### Al4As3P (P-43m): uniaxial stress as a function of strain along [001] under uniaxial stress

Calculations with PET-OMat-S, performed in UPET, were used to establish at which strain along [001] under uniaxial stress the uniaxial stress of Al4As3P (P-43m) came to -1.45 GPa within a tolerance of 0.10 GPa. Runs were possible only at the following settings: -2, -1, +1 and +2 %.

The initial setting was +1 %, for which 0.80 GPa was obtained.
The current value was too high, and because more stretching needs more tensile stress, the search turned to the side this implied. At -2 % the result was -1.38 GPa.
The value was within the tolerance, so the search concluded after two runs.